The aim here is to identify, among 14 crystals of three elements, a crystal whose elastic constant C44 equals 57.9 GPa within 3.0 GPa. Candidates are calculated one after another with SevenNet-0 in SevenNet. Earlier calculations provide the mean nearest-neighbour distance for every candidate, as given in the following table.

```json
[
  {"candidate": "ZrNbN2 (P4/nmm)", "mean nearest-neighbour distance (Å)": 2.203},
  {"candidate": "HfTaC (R3m)", "mean nearest-neighbour distance (Å)": 2.227},
  {"candidate": "Sc3TiN4 (Pm-3m)", "mean nearest-neighbour distance (Å)": 2.224},
  {"candidate": "LiNi6P4 (P-6m2)", "mean nearest-neighbour distance (Å)": 2.293},
  {"candidate": "Ta6CN2 (P-31m)", "mean nearest-neighbour distance (Å)": 2.180},
  {"candidate": "NaAuHg (P-6m2)", "mean nearest-neighbour distance (Å)": 2.991},
  {"candidate": "Hf3AlC (Pm-3m)", "mean nearest-neighbour distance (Å)": 2.430},
  {"candidate": "Al5As4P (I-4)", "mean nearest-neighbour distance (Å)": 2.432},
  {"candidate": "AgPt2Ru (P3m1)", "mean nearest-neighbour distance (Å)": 2.752},
  {"candidate": "Zr10Al3P3 (P-62m)", "mean nearest-neighbour distance (Å)": 2.754},
  {"candidate": "V4AlSe8 (F-43m)", "mean nearest-neighbour distance (Å)": 2.432},
  {"candidate": "YScTe2 (R-3m)", "mean nearest-neighbour distance (Å)": 2.968},
  {"candidate": "HfRu2Si2 (I4/mmm)", "mean nearest-neighbour distance (Å)": 2.486},
  {"candidate": "Al3In5P8 (R3m)", "mean nearest-neighbour distance (Å)": 2.466}
]
```

For crystals of three elements, earlier results suggest that a larger mean nearest-neighbour distance usually accompanies a lower elastic constant C44, and the candidates are chosen with this in mind.

The first calculation, for Sc3TiN4, gives an elastic constant C44 of 91.8 GPa. The result lies above the target. A candidate with a larger mean nearest-neighbour distance is therefore selected, namely AgPt2Ru, at 2.752 Å, and its calculation yields 17.2 GPa. On a linear estimate, the target should be met at a mean nearest-neighbour distance near 2.464 Å. Al3In5P8, with a mean nearest-neighbour distance of 2.466 Å, is the nearest of the remaining crystals and gives 25.3 GPa. Being too low, this value points to a crystal with a smaller mean nearest-neighbour distance. HfTaC, with 2.227 Å, is calculated next and gives 35.5 GPa. The search concluded without a result after four runs. Taken together with the guiding criterion, the computed values indicate a mean nearest-neighbour distance between 2.224 Å and 2.227 Å for the sought crystal, but no untried candidate lies within that range. Of the crystals studied, HfTaC came nearest, with 35.5 GPa.